Finding the pressure that gives C (diamond) a target volume per atom

We search for the pressure that sets the volume per atom of C (diamond) to 5.59 Å³ within 0.01 Å³. Each run uses r2SCAN in the unnamed code. Calculations are available only at -1, 0, 1.8, 4.2, 7.5, 18, 45 and 60 GPa.

The initial setting is 0 GPa. It yields 5.64 Å³.

The current result is too high. It is known that pressure lowers the volume per atom. This points to 7.5 GPa, which yields 5.55 Å³.

A linear estimate from the last two runs points to about 4.2 GPa. We run the closest available setting, 4.2 GPa. This yields 5.59 Å³.

This is within the tolerance, so no further run is needed.

The runs described above are collected below in the order performed.

```
pressure (GPa)  volume per atom (Å³)
0                               5.64
7.5                             5.55
4.2                             5.59
```